We have been working through 9 crystals that contain cadmium to find one with a band gap of 3.377 eV, within 0.030 eV, by calculating the band gap of each candidate in turn with PBE in the unnamed code.

The formation energy of each candidate is known from earlier calculations and is listed in the table below.

| candidate | structure | formation energy (eV/atom) |
|---|---|---|
| Hf4CdPt | C2/m | −0.38 |
| Cd10Te8SeS | Cm | −0.48 |
| Zn3CdTe2SeS | Cm | −0.55 |
| ZnCd2Pt | Pmm2 | −0.18 |
| Cd3TeS2 | I-4m2 | −0.56 |
| Cd3HgSeS3 | P3m1 | −0.52 |
| Li2CdPt | F-43m | −0.46 |
| CdPb2F6 | I4/mmm | −2.21 |
| CdHg5SeS5 | Pm | −0.24 |

Since earlier work on crystals that contain cadmium found that a higher formation energy usually accompanies a smaller band gap, the candidates were chosen with this in mind.

The first candidate was CdHg5SeS5, whose band gap came out as 0.000 eV. With the value below the target, we moved to CdPb2F6, whose formation energy of −2.21 eV/atom is lower, and found 3.384 eV. This is the crystal that was sought, so the search ended here after two runs.